Search among crystals that contain sodium for a given minimum direct gap

Task: among 14 crystals that contain sodium, find one with a minimum direct gap of 2.755 eV, within 0.200 eV. Method: PBEsol. Program: VASP. One candidate per run.

Table: formation energy for each candidate, from earlier calculations.

| candidate | structure | formation energy (eV/atom) |
|---|---|---|
| Na3CuO3 | P4_2/mnm | −1.18 |
| Ba2NaTlI6 | P4/mmm | −1.33 |
| NaCl | rock salt | −1.84 |
| BaNaBi | P-62m | −0.78 |
| NaSbF6 | Fm-3m | −2.54 |
| NaSrSb | half-Heusler | −0.77 |
| NaAg2PS4 | I-42m | −0.44 |
| CsNaMgSe2 | P-4m2 | −0.80 |
| NaLaHfTiO6 | F-43m | −3.19 |
| KNa4AgSb2 | R-3m | −0.37 |
| Na2Cu2TeSe | P4mm | −0.51 |
| NaLiHgTe2 | P-4m2 | −0.51 |
| NaTaO3 | Cmcm | −2.73 |
| RbNa2BiI6 | Fm-3m | −0.92 |

Guide for the search: in earlier results for crystals that contain sodium, the minimum direct gap is mostly smaller where the formation energy is higher.

The first candidate, NaSrSb, gives 1.660 eV. This is too low. The next choice is Ba2NaTlI6, whose formation energy is lower, at −1.33 eV/atom. It gives 2.619 eV. This is the crystal we were looking for. No further candidate is needed.